Calculations with PBE in CP2K are used to find out which biaxial strain in the (001) plane brings the mean nearest-neighbour distance of WO3 (ReO3 type) to 1.896 Å, to within 0.001 Å. No settings other than -1, -0.5, 0, +0.5 and +1 % can be used in the calculations.

Starting at 0 %, the calculated value is 1.904 Å.
Because stretching a crystal usually moves its atoms apart, and the value at this point is too high, it makes sense to move to -1 %. This run gave 1.890 Å.
A linear estimate from the last two runs gives about -0.57 %. The next run is therefore made at -0.5 %, the nearest available setting, and gives 1.897 Å.
With this value inside the tolerance, the search is finished.